For Cs2Sn4Br5Cl5 (Cm), which strain along [100] under uniaxial stress brings the transverse strain to -0.20 %, within 0.04 %? We calculate it with PBE, using GPAW. The settings we can actually compute are -2.4, -1.2, +1.2 and +2.4 %, and no others.

The first run, at -1.2 %, gives 0.22 %. The value so far is too high. Since a crystal that is stretched in one direction usually shrinks across it, the next setting to try is +2.4 %, and it gives -0.34 %. The linear estimate from the last two runs is about +1.5 %. The nearest setting we can use is +1.2 %: -0.18 %. That lands within the tolerance around the target -0.20 %, and we stop.